An interlayer binding energy of 0.2945 J/m², within 0.0050 J/m², is to be found among 8 sheets that contain selenium. Calculations with LDA in SIESTA are carried out for one candidate at a time.

The layer spacing of each candidate is known from earlier calculations and is listed in the table below.

| candidate | form | layer spacing (Å) |
|---|---|---|
| ZnSnSe2 | parallel, Se over Zn | 7.67 |
| Ga2TeSe | turned 180°, Te over a hollow | 7.96 |
| MoSe2 | parallel, Se over Mo | 6.40 |
| PtSe2 | parallel, Se over Se | 6.21 |
| Cr2TeSe2 | turned 180°, Te over Cr | 9.02 |
| ScBiTeSe2 | turned 180°, Te over a deeper Se | 9.70 |
| Bi2TeSe2 | turned 180°, Se over Bi | 9.74 |
| MoSeS | parallel, S over Se | 6.83 |

For sheets that contain selenium, a larger layer spacing has mostly been found to go with a higher interlayer binding energy in earlier results, and the choice of the next candidate is guided accordingly.

The search begins with Ga2TeSe, and its interlayer binding energy is found to be 0.1903 J/m². The value is too low. The next candidate is therefore Bi2TeSe2, whose layer spacing is larger, at 9.74 Å, and for which 0.2911 J/m² is obtained. This crystal meets the target of 0.2945 J/m² within the tolerance and is thus the one that was sought. The search required two runs.